Target: an in-plane stress of 0.886 GPa for InP (zinc blende), tolerance 0.100 GPa. Variable: biaxial strain in the (001) plane. Calculations: Vashishta in LAMMPS. Only the settings -1, -0.5, +0.5 and +1 % can be run.

Starting at +0.5 %, the calculation gives 0.469 GPa. Status: too low. Because more stretching needs more tensile stress, the search moves to +1 %, which yields 0.924 GPa. This satisfies the tolerance, so no further runs are needed. Total: two runs. Interpolating between the runs places the exact value of 0.886 GPa near +0.958 %.